At what thickness of a film with (110) faces does the electron affinity of RbBr (CsCl type) reach 1.24 eV, to within 0.01 eV? This is answered with a series of HSE06 calculations in VASP 6.6.1. The crystal structures were relaxed beforehand with PBEsol. The workflow supports runs at the following settings only: 8.6, 11.5, 14.4 and 17.3 Å.

A first calculation at 8.6 Å returns 1.29 eV. The first run used a setting at the end of the available range, and its result was too high. Only settings on one side therefore remain, and the next to try is 11.5 Å, which gives 1.24 eV. At 11.5 Å the result, 1.24 eV, lies within tolerance of the target of 1.24 eV, and the search ends after two runs.